Finding the pressure at which ScB2 (P6/mmm) reaches a target volume per atom

At which pressure does the volume per atom of ScB2 (P6/mmm) come to 9.98 Å³, within 0.01 Å³? This was determined from r2SCAN calculations in the unnamed plane-wave code. Within this study, runs can be made at 0, 1.5, 3 and 6 GPa and at no other setting.

A first calculation at 0 GPa results in 10.05 Å³.

At this stage the result was too high. It is known that pressure lowers the volume per atom, so 3 GPa was chosen next, giving 9.90 Å³.

The linear estimate from the last two runs is about 1.4 GPa. Choosing the nearest setting, 1.5 GPa, gives 9.98 Å³.

No further settings were tried, as this value falls within the tolerance. The search thus required three runs.

In the following table, the runs are collected in the order in which they were carried out.

```
pressure (GPa)	volume per atom (Å³)
0	10.05
3	9.90
1.5	9.98
```